# Searching among crystals of two elements for a chosen density

Which of 11 crystals of two elements comes to a density of 5.1 g/cm³, within 0.2 g/cm³, is found by calculating the candidates one after another with PBE in VASP.

The mean atomic mass needs no new calculation, since it is known for every candidate. Here it is.

| candidate | mean atomic mass (u) |
|---|---|
| TiH5 (P1) | 8.8 |
| NdMo (P3m1) | 120.1 |
| KLi4 (P6/mmm) | 13.4 |
| NaS3 (Fm-3m) | 29.8 |
| ZrP2 (P6/mmm) | 51.1 |
| Hg2Se3 (Pm-3m) | 127.6 |
| Te4O (P-43m) | 105.3 |
| La3N (P6_3/mmc) | 107.7 |
| CsLi2 (P-6m2) | 48.9 |
| Be3Te4 (Pm-3m) | 76.8 |
| Mo5Si2 (P4/mmm) | 76.6 |

In earlier results for crystals of two elements, the mean atomic mass and the density have mostly risen together, so that a higher mean atomic mass meant a higher density. The search follows this trend.

For NaS3, tried first, the density is 2.7 g/cm³. Since the value falls short, the search moves to Mo5Si2, whose mean atomic mass of 76.6 u is higher. It gives 8.0 g/cm³. A linear estimate from the two latest results suggests a mean atomic mass of roughly 51.0 u. Among those not yet tried, ZrP2 is nearest, with 51.1 u. Its result is 5.1 g/cm³. With this, the target of 5.1 g/cm³ is met within the tolerance, and the search among the crystals is over.